# Finding a crystal with a target density of states near the Fermi level among crystals of space group Pmc2_1

Candidate by candidate, PBE calculations in SIESTA 5.4.2 test 12 crystals of space group Pmc2_1 for a density of states near the Fermi level within 0.020 states/eV per atom of 0.373 states/eV per atom. Earlier work has calculated the mean nearest-neighbour distance for all candidates. The table lists them.

```json
[
  {"candidate": "Pt2SiPb", "mean nearest-neighbour distance (Å)": 2.5247},
  {"candidate": "TiPtSiGe", "mean nearest-neighbour distance (Å)": 2.5344},
  {"candidate": "NiPtSi2", "mean nearest-neighbour distance (Å)": 2.3458},
  {"candidate": "PtIrGe2", "mean nearest-neighbour distance (Å)": 2.5041},
  {"candidate": "CoPtSi2", "mean nearest-neighbour distance (Å)": 2.3167},
  {"candidate": "Pt2SiGe", "mean nearest-neighbour distance (Å)": 2.4651},
  {"candidate": "ZrTiSi2", "mean nearest-neighbour distance (Å)": 2.5525},
  {"candidate": "NiIrSi2", "mean nearest-neighbour distance (Å)": 2.3497},
  {"candidate": "ZrVSi2", "mean nearest-neighbour distance (Å)": 2.5119},
  {"candidate": "NiIrSiGe", "mean nearest-neighbour distance (Å)": 2.3844},
  {"candidate": "NiPtSiGe", "mean nearest-neighbour distance (Å)": 2.3740},
  {"candidate": "IrRuGe2", "mean nearest-neighbour distance (Å)": 2.5162}
]
```

The search draws on a trend in earlier results for crystals of space group Pmc2_1. Those with a larger mean nearest-neighbour distance mostly show a higher density of states near the Fermi level.

The first candidate is NiPtSiGe, and its density of states near the Fermi level comes out at 0.285 states/eV per atom.

To raise the value, we try NiIrSiGe, with a mean nearest-neighbour distance of 2.3844 Å, which is larger. It returns 0.363 states/eV per atom.

With that, the search finds its crystal and ends.